I searched 9 crystals of space group R3m for one with an effective hole mass of 0.744 mₑ, allowing 0.050 mₑ either way. The effective hole mass of each candidate came from a separate PBE calculation in ABINIT. Before these calculations, the structures were relaxed with PBEsol, which is a different method from the one used for the values here.

The table below lists the band gap for each candidate, as known from earlier calculations.

```
candidate    band gap (eV)
SiC                    2.0
ZrSiC2                 1.0
MgCdTe2                1.4
BaCaBr2F2              4.8
Al2AsP                 1.4
RbLuAsI                2.0
ZnSiN2                 0.7
Rb2TeBr3Cl3            2.2
GaAlP2                 0.7
```

Among crystals of space group R3m, a larger band gap has mostly gone with a larger effective hole mass in earlier results. I used that to guide the choice.

For the first run I took BaCaBr2F2, and the result is 1.847 mₑ.

That is too high, so the next candidate should have a smaller band gap: Rb2TeBr3Cl3, with a band gap of 2.2 eV. It gives 1.657 mₑ.

The value is too high. Going to a smaller band gap leads to ZnSiN2 at 0.7 eV, which gives 0.594 mₑ.

Drawing a straight line through the last two points, the target should lie near a band gap of 0.9 eV. The closest remaining candidate is ZrSiC2 at 1.0 eV, which gives 0.771 mₑ.

That is close enough to 0.744 mₑ, so the search stops with this crystal.